### The biaxial strain in the (010) plane at which Zr3TiTe2O6 (Pm) attains a given density

The question is at which biaxial strain in the (010) plane the density of Zr3TiTe2O6 (Pm) reaches 5.49 g/cm³, within 0.01 g/cm³. Calculations with PET-OMat-S in UPET 0.3.1 answer it. No settings other than -0.8, 0, +0.8 and +1.6 % were accessible to the calculations.

A first calculation at +1.6 % gives 5.30 g/cm³.

Since stretching a crystal usually lowers its density and the present value is too low, +0.8 % is the natural next setting. It yields 5.36 g/cm³.

Drawn through the last two runs, a straight line meets the target at about -0.93 %. The next run is at -0.8 %, the nearest setting, and gives 5.49 g/cm³.

The result meets the target of 5.49 g/cm³ within the tolerance, so the search stops here.